The aim is to find the biaxial strain in the plane normal to [001] at which the band gap of SiO2 (P3_221) reaches 5.65 eV, within 0.01 eV. This is determined by calculations with PBEsol in the unnamed plane-wave code. The set of admissible settings is restricted to 0, +0.75, +1.5 and +2.25 %.

The search begins at 0 %, where the result is 5.72 eV. At the extreme setting used first, the computed value is too high. The remaining settings lie on a single side, and +0.75 % is taken next. It gives 5.68 eV. From the last two points, a linear estimate puts the target at roughly +1.31 %. Using +1.5 %, the nearest available setting, the calculation gives 5.65 eV. This result is within the tolerance, and the search ends after three runs.